Objective: the biaxial strain in the (001) plane at which NbRu3 (Cu3Au type) has a density of 11.684 g/cm³, to within 0.010 g/cm³. Method: PBEsol as implemented in the unnamed plane-wave code. Calculations are available only at the following settings: -2.4, -1.6, -0.8 and 0 %.

At -2.4 %, the initial calculation yields 11.764 g/cm³. The result so far is too high. Given that stretching a crystal usually lowers its density, -0.8 % is chosen next and yields 11.595 g/cm³.

A straight line through the last two runs reaches the target at about -1.64 %. The nearest available setting, -1.6 %, gives 11.683 g/cm³. This meets the target of 11.684 g/cm³ within tolerance, and the search stops.